Picking one of the crystals that contain molybdenum by its band gap

The task is to pick out, from 9 crystals that contain molybdenum, a crystal whose band gap is 1.188 eV within 0.100 eV. Each candidate is calculated in turn with HSE06, using Quantum ESPRESSO. The structures used here come from an earlier relaxation with r2SCAN, not with the method used for these values.

We already know the mean atomic mass of all the candidates. They are listed here:

```
candidate	mean atomic mass (u)
Al6MoO12 (R-3)	23.68
MgMoN2 (P6_3/mmc)	37.07
ZnMoN2 (P6_3/mmc)	47.34
V2MoO8 (Cmm2)	29.62
MoN2 (P-6m2)	41.32
CaMoN2 (P6_3/mmc)	41.01
Mn3MoO6 (R-3)	35.68
CrMoO6 (Amm2)	30.49
CaMoO4 (I4_1/a)	33.34
```

What helps here is that, for crystals that contain molybdenum, earlier results show a higher mean atomic mass mostly going with a smaller band gap. I picked candidates on that basis.

The first calculation, for Al6MoO12, gave 3.693 eV.

The result lies above the target. The next candidate was Mn3MoO6, with a higher mean atomic mass of 35.68 u, and it gave 1.207 eV.

Since that is close enough to 1.188 eV, this crystal is the one the search was meant to find, and the search ends after two runs.